For PbF2 (Pnma) we search for the biaxial strain in the (001) plane that gives a band gap of 7.04 eV within 0.01 eV. Each run is a GLLB-SC calculation in GPAW 26.7.0. We did not relax the structures again here. They come from an earlier relaxation with PBEsol. Only 0, +1.2, +2.4 and +3.6 % are available as settings for a run.

A first calculation at 0 % yields 6.95 eV. Because the first run already used an extreme setting and its value was too low, the search can only move in one direction. We tried +2.4 % next, which gives 7.04 eV. This is close enough to the target of 7.04 eV, and the search stops after two runs.